### Search for the strain along [100] under uniaxial stress at which AlGa2As3 (I-4m2) reaches a set minimum direct gap

At which strain along [100] under uniaxial stress does the minimum direct gap of AlGa2As3 (I-4m2) come to 0.76 eV, within 0.01 eV? I settle this with PBEsol calculations in GPAW. The protocol allows runs at 0, +0.75, +1.5 and +2.25 % and at no other settings.

My first calculation is at 0 %, with a result of 0.81 eV. I began at the extreme setting of the range. That result was above the target, which leaves only the settings on one side. With +1.5 % I get 0.71 eV.

Drawing a straight line through the last two runs puts the target at roughly +0.75 %. I take +0.75 %, the nearest available, and get 0.76 eV. This is close enough to 0.76 eV, so no further run is needed.

Below, the runs described in this protocol are given in the order in which I made them.

```
strain (%)  minimum direct gap (eV)
0                              0.81
1.5                            0.71
0.75                           0.76
```